Target: a band gap of 1.828 eV for In2Ge2O7 (C2/m), within 0.006 eV. Setting varied: biaxial strain in the (001) plane. Method: GAM in VASP. Only the settings 0, +0.5, +1 and +1.5 % can be used here, so any value in between has to be judged from these runs.

Run 1 is at 0 % and yields 1.875 eV.

Starting from an extreme setting, the first result was too high. Settings on that side are exhausted by definition, so we move inward to +0.5 %. The result there is 1.832 eV. That result is close enough to the target, and the search ends.